The mean nearest-neighbour distance of SrCaRu2O6 (I-42m) as a function of biaxial strain in the (110) plane

At what biaxial strain in the (110) plane would the mean nearest-neighbour distance of SrCaRu2O6 (I-42m) reach 2.052 Å, within 0.002 Å? Calculations with PBEsol in the unnamed plane-wave code were used to find out. Only a fixed set of settings was available for the simulations: -2, -1, 0, +1 and +2 %.

At 0 %, the starting point, the result was 2.065 Å. The value so far was too high. Since stretching a crystal usually moves its atoms apart, the next run used −1 %, which gave 2.052 Å. With that, the target of 2.052 Å was met, and the search stopped.